# Finding the pressure at which ZrHfO4 (P-4m2) reaches a target minimum optical phonon frequency

Exercise: at which pressure does the minimum optical phonon frequency of ZrHfO4 (P-4m2) reach 125.44 cm⁻¹, within 2.00 cm⁻¹? Calculations with PBEsol in Quantum ESPRESSO answer this. The available settings are limited to 0, 3, 6, 9 and 12 GPa.

Start at 0 GPa: the result is 92.30 cm⁻¹.

Result of the first run: too low, at the end of the range. Hence the search continues on the one remaining side, with 6 GPa, which gives 119.40 cm⁻¹.

The last step went the right way but not far enough, so the next run is at 9 GPa, further on. It gives 126.78 cm⁻¹.

Close enough to 125.44 cm⁻¹, within the tolerance. Done.

Exactly 125.44 cm⁻¹ would lie at about 8.46 GPa, by interpolation between the runs.